For Ga2O3 (R-3c), the question is at which share of Ga replaced by Al the volume per atom reaches 8.4 Å³, within 0.1 Å³. Calculations with r2SCAN in VASP answer it one run at a time. The calculations can only be carried out at a fixed set of settings, namely 0, 25, 50, 75 and 100 %.

The search opens at 0 %, with a result of 9.7 Å³. The first run already used a setting at one end of the available range, and its result came out too high. That leaves only settings on one side to try, so the next run uses 50 %. It gives 9.1 Å³.

That was a move in the right direction, though it fell short. Going further, to 100 %, gives 8.5 Å³. That result lies within the tolerance, and the search ends here, after three runs.